### Pressure as a control on the maximum zone-centre phonon frequency without LO shift of NaHF2 (R-3m)

The target is a maximum zone-centre phonon frequency without LO shift of 1821 cm⁻¹ for NaHF2 (R-3m), within 9 cm⁻¹. We calculate with PBEsol in SIESTA to locate the pressure that gives it. Runs are available at 0, 2, 4 and 6 GPa and at no other setting.

A first calculation at 4 GPa gives 1946 cm⁻¹. The value lies above the target. With only one run, the direction is unclear, so a second run at 0 GPa follows and gives 1816 cm⁻¹. The value is close enough to the target, so the search concludes after two runs. Interpolating between the runs, we expect exactly 1821 cm⁻¹ at about 0.15 GPa.